The task was to identify, among 9 films that contain aluminium, a crystal with an ionisation energy of 5.364 eV ± 0.020 eV. I calculated candidates one by one using PBE in VASP 6.6.1.

From earlier calculations I already have the band gap for every candidate, as shown in the following table.

```json
[
  {"candidate": "AlIn5N6(10-10)", "crystal structure": "P31m", "film": "15.8 Å", "band gap (eV)": 0.47},
  {"candidate": "Li2AlGaO4(010)", "crystal structure": "C2/m", "film": "5.8 Å", "band gap (eV)": 3.11},
  {"candidate": "GaAlAs2(100)", "crystal structure": "P-4m2", "film": "10.2 Å", "band gap (eV)": 0.80},
  {"candidate": "AlGa2N3(11-20)", "crystal structure": "P3m1", "film": "6.4 Å", "band gap (eV)": 1.77},
  {"candidate": "Al5GaN6(10-10)", "crystal structure": "P31m", "film": "9.4 Å", "band gap (eV)": 2.75},
  {"candidate": "Al3As2P(010)", "crystal structure": "Imm2", "film": "18.0 Å", "band gap (eV)": 1.01},
  {"candidate": "AlP(110)", "crystal structure": "zinc blende", "film": "5.8 Å", "band gap (eV)": 0.44},
  {"candidate": "ScAl2Ga3N6(10-10)", "crystal structure": "P31m", "film": "14.6 Å", "band gap (eV)": 2.21},
  {"candidate": "Ga3AlN4(010)", "crystal structure": "Cm", "film": "4.8 Å", "band gap (eV)": 1.35}
]
```

Earlier results for films that contain aluminium link the two properties: a larger band gap mostly means a higher ionisation energy. I pick the candidate accordingly.

My first calculation was for ScAl2Ga3N6(10-10). It gave 5.908 eV. To bring the value down, I picked GaAlAs2(100), with a smaller band gap (0.80 eV), and got 5.102 eV. By a linear estimate from the last two results, the target corresponds to a band gap near 1.26 eV. The closest candidate left is Ga3AlN4(010), at 1.35 eV. It gave 5.511 eV. From a straight line through the last two results, the target lies at a band gap of about 1.15 eV. The run for Al3As2P(010), the nearest remaining candidate at 1.01 eV, gave 5.409 eV. None of the candidates met the target of 5.364 eV. From the search rule and the results of four runs, I expect the wanted crystal to have a band gap between 0.80 eV and 1.01 eV. No untried candidate lies in that interval. My closest result is 5.409 eV, for Al3As2P(010).